Among 8 crystals that contain aluminium, we look for one with a minimum direct gap of 1.947 eV, within 0.090 eV. Each candidate is calculated in turn, using r2SCAN in GPAW. The geometries used here come from an earlier relaxation with PBEsol.

The mean atomic mass is already known for every candidate and is listed below.

| candidate | structure | mean atomic mass (u) |
|---|---|---|
| ScAl2InN4 | P3m1 | 33.72 |
| ScAlCu2O4 | P-3m1 | 32.88 |
| LuAl2GaO6 | R3 | 39.47 |
| AlGa2InO6 | R3 | 37.72 |
| YAlO3 | I4/mcm | 32.78 |
| TaAlGe2O6 | P4/mmm | 44.92 |
| Al2GaAs3 | Imm2 | 58.08 |
| Al2GaBN4 | Pm | 23.82 |

Earlier results for crystals that contain aluminium show that those with a higher mean atomic mass mostly have a smaller minimum direct gap. This guides the choice of the next candidate.

We start with ScAl2InN4, whose minimum direct gap comes out as 2.129 eV. The value exceeds the target, so we turn to a crystal with a higher mean atomic mass. For LuAl2GaO6, at 39.47 u, the result is 4.790 eV. The result for LuAl2GaO6 runs against the guide and away from the target, which shows that the mean atomic mass alone does not settle the matter. The search continues. To bring the value down, we pick Al2GaAs3, whose mean atomic mass of 58.08 u is higher. This yields 1.966 eV. This result is within the tolerance of the target value, so the search stops, having needed three runs.